Finding the biaxial strain in the (0001) plane that gives ZrHfTiN3 (P3m1) its wanted in-plane stress

The aim is to find the biaxial strain in the (0001) plane at which ZrHfTiN3 (P3m1) attains an in-plane stress of 13.3 GPa, to within 1.0 GPa. Calculations with PBEsol in VASP 6.6.1 provide the answer. Runs are available at -3, -1.5, +1.5 and +3 % and at no other settings.

The first run, at -1.5 %, gives -7.2 GPa.
The search now has a value that is too low. Because more stretching needs more tensile stress, it turns to +3 %, and this run produces 13.5 GPa.
The value now falls within the tolerance, which ends the search after two runs.
From an interpolation between the runs, exactly 13.3 GPa falls at about +2.96 %.